At which share of Pb replaced by Ge does the volume per atom of SnPb3Se4 (Pm-3m) reach 25.680 Å³, within 0.300 Å³? This section answers the question with r2SCAN calculations in the unnamed plane-wave code. You may choose only among 0, 33.3, 66.7 and 100 %, since no other settings can be run.

A first calculation at 33.3 % yields 27.374 Å³. This is too high, and a single run does not show which way to go. So a second run is made at 100 %. It gives 23.599 Å³.

The last two runs define a straight line, which crosses the target at about 63 %. At 66.7 %, the nearest available setting, the result is 25.605 Å³. This meets the tolerance, and the search finishes.

The table below lists all the runs described above, in the order in which they were carried out.

| share replaced (%) | volume per atom (Å³) |
|---|---|
| 33.3 | 27.374 |
| 100 | 23.599 |
| 66.7 | 25.605 |